Task: among 15 crystals that contain arsenic, find one with a minimum direct gap of 2.83 eV to within 0.10 eV. Candidates are calculated one after another with r2SCAN+D3(BJ) in GPAW 26.7.0. The crystal structures were relaxed beforehand with PBE+D3(BJ).

The candidates with their known mean atomic mass:

| candidate | structure | mean atomic mass (u) |
|---|---|---|
| As2Se3 | C2/m | 77.35 |
| GePbAsP | R3m | 96.43 |
| Si3Ge3As2P4 | Cm | 47.99 |
| As2IBrO2 | P4mm | 64.77 |
| Cd2AsI | P3m1 | 106.66 |
| SbAsTeSe2 | R3m | 96.44 |
| LiAsBr4 | C2/m | 66.91 |
| InBAsN | P-6m2 | 53.64 |
| AsH4F | Cmc2_1 | 16.33 |
| SnPbAs2 | R3m | 118.94 |
| LiAsNF | R3m | 28.72 |
| MgZnAsI | P3m1 | 72.88 |
| SbAsI3Cl3 | P3 | 85.47 |
| GaBAsN | P-6m2 | 42.37 |
| CuAsBr4 | C2/m | 76.35 |

For crystals that contain arsenic, past results show mean atomic mass and minimum direct gap mostly moving in opposite directions: a higher mean atomic mass, a smaller minimum direct gap. That steers the search.

Run 1 is SnPbAs2, and the minimum direct gap comes out as 0.54 eV.

Too low, so we chose MgZnAsI, with a lower mean atomic mass of 72.88 u. It gives 1.02 eV.

That falls short. Trying a lower mean atomic mass with GaBAsN (42.37 u) gives 1.00 eV.

Not what the rule of thumb predicted: GaBAsN is further off. Mean atomic mass isn't everything here. On to the next. To bring the value up to the target, we chose a crystal with a lower mean atomic mass, namely AsH4F at 16.33 u. The result is 5.58 eV.

Drawing a straight line through the two latest points suggests a mean atomic mass near 31.97 u. So next is LiAsNF (28.72 u): 2.78 eV.

That matches 2.83 eV within the tolerance, so this is our crystal.